## Pressure as a means of setting the density of HfWN2 (P-6m2)

The aim is to determine the pressure for which HfWN2 (P-6m2) attains a density of 15.32 g/cm³, within a tolerance of 0.02 g/cm³. The calculations are carried out in the unnamed plane-wave code with PBEsol. Calculations are available only at the following settings: 0, 2, 4 and 8 GPa.

The initial setting is 8 GPa, and the corresponding result is 15.59 g/cm³. So far the result is too high. It is known that pressure raises the density. The search therefore moves to 2 GPa, which yields 15.32 g/cm³. This lies within the tolerance around the target of 15.32 g/cm³, and the search ends after two runs.